## Finding the right mean nearest-neighbour distance among crystals that contain titanium

Among 11 crystals that contain titanium, is there one whose mean nearest-neighbour distance comes to 2.3940 Å, within 0.0050 Å? The mean nearest-neighbour distance of each candidate is worked out in turn, using PBE+D3(BJ) in VASP 6.6.1. Each candidate comes with a known mean atomic mass, listed here:

```
candidate   structure  mean atomic mass (u)
TiMoS4          P-3m1                 45.34
Ti2TeSeS2        P3m1                 61.07
TiSn2Se2S4       C2/m                 63.50
Ti2TeS3          P3m1                 53.25
TiCdCl6            C2                 46.62
TiPtMo2S8        P3m1                 57.61
Ti2Re2SeS7       P3m1                 64.30
TiWSeS3          P3m1                 67.81
ZrTiSe2S2       P-3m1                 60.19
TiWMo2S8           Pm                 56.67
TiSnSe2S2          Cm                 64.77
```

Previous results for crystals that contain titanium suggest a useful rule: where the mean atomic mass is higher, the mean nearest-neighbour distance is mostly larger too. The search makes use of this.

First up is TiPtMo2S8: its mean nearest-neighbour distance comes out at 2.4070 Å. That is too high, so the next candidate should have a lower mean atomic mass: TiWMo2S8, with 56.67 u. It gives 2.4057 Å. Since the value is above the target, a crystal with a lower mean atomic mass comes next. TiCdCl6, whose mean atomic mass is 46.62 u, yields 2.3912 Å. That settles it: this is the crystal that meets the target of 2.3940 Å.